## Target ionisation energy within films with (100) faces

Which of 10 films with (100) faces has an ionisation energy of 5.63 eV within 0.09 eV? Ionisation energy is calculated one candidate at a time with PBEsol in Quantum ESPRESSO 7.5. Earlier calculations give the band gap of each candidate:

| candidate | crystal structure | film | band gap (eV) |
|---|---|---|---|
| GaAlN2(100) | Pca2_1 | 10.9 Å | 2.2 |
| Ga2In3P5(100) | C2 | 9.0 Å | 1.0 |
| Cs2SnBrCl5(100) | I4mm | 14.8 Å | 2.3 |
| LiMnPO4(100) | I-4 | 7.2 Å | 1.7 |
| Ga5Sb3AsN(100) | – | 8 Å, N at the surface | 0.7 |
| HfNbNO3(100) | P2_1 | 14.9 Å | 2.5 |
| Pb2TeSe(100) | C2/m | 14.5 Å | 0.5 |
| Al2AsP(100) | Pmn2_1 | 7.9 Å | 1.2 |
| Sr2HfTiO6(100) | I4/m | 5.6 Å | 3.6 |
| MgSiO3(100) | C2/m | 18.5 Å | 4.5 |

For films with (100) faces, earlier results link a larger band gap mostly to a higher ionisation energy. The choice of candidates follows this.

First candidate: MgSiO3(100), 7.75 eV.

Above the target, so a smaller band gap is tried next. GaAlN2(100), at 2.2 eV, gives 5.74 eV.

The result is too high, which points to a smaller band gap. The next candidate is therefore LiMnPO4(100), with a band gap of 1.7 eV, and it gives 5.64 eV.

This crystal is the one looked for, and the search ends here.